# Selecting from crystals that contain aluminium by their effective electron masses

The aim of this search is to find which of 12 crystals that contain aluminium has an effective electron mass of 0.9 mₑ, within 0.1 mₑ. The effective electron mass is calculated with mBJ in VASP for one candidate at a time. The crystal structures used here had been relaxed beforehand with r2SCAN. For each candidate, the minimum direct gap is already known from earlier calculations. These values are listed below.

| candidate | structure | minimum direct gap (eV) |
|---|---|---|
| RbAlC2O6 | R-3 | 7.2 |
| Li2AlInTe4 | I-4 | 2.5 |
| Al3GaO6 | Cm | 5.9 |
| SrHfAl2O6 | R32 | 5.2 |
| AlInAg2Te4 | I-4 | 1.4 |
| AlCuF4 | P-43m | 1.8 |
| LiAlC2O6 | R-3 | 7.5 |
| Rb2KAlF6 | Fm-3m | 10.5 |
| AlIn2N3 | Immm | 2.5 |
| YScAl4N6 | Cm | 3.7 |
| Al3InN4 | Cm | 3.2 |
| YSc2Al3N6 | Amm2 | 2.0 |

Earlier results for crystals that contain aluminium indicate that a larger minimum direct gap mostly goes together with a larger effective electron mass. The choice of candidates was based on this. For Al3InN4, the first candidate, the effective electron mass is 0.3 mₑ. Since the result lies below the target, the next candidate should have a larger minimum direct gap. This is LiAlC2O6, with 7.5 eV, and its calculation gives 1.4 mₑ. A linear estimate from the two most recent results places the target near a minimum direct gap of 5.5 eV. Among the crystals left, SrHfAl2O6, with 5.2 eV, is closest and yields 0.8 mₑ. This value meets the target within the tolerance, so this crystal is the one being looked for.